This search determines the pressure that gives TiVSi (R3m) a volume per atom of 15.2 Å³ within 0.1 Å³. Each run is an r2SCAN calculation in VASP. Results can be obtained for 0, 3, 6 and 12 GPa, and for no setting in between or beyond.

At 0 GPa, the first calculation gives 15.6 Å³. The value so far is too high. Since pressure lowers the volume per atom, the next setting is 6 GPa, which gives 15.0 Å³. The linear estimate from the last two runs is about 4.0 GPa. The closest setting that can be run is 3 GPa, and it gives 15.3 Å³. The value falls inside the tolerance, which ends the search.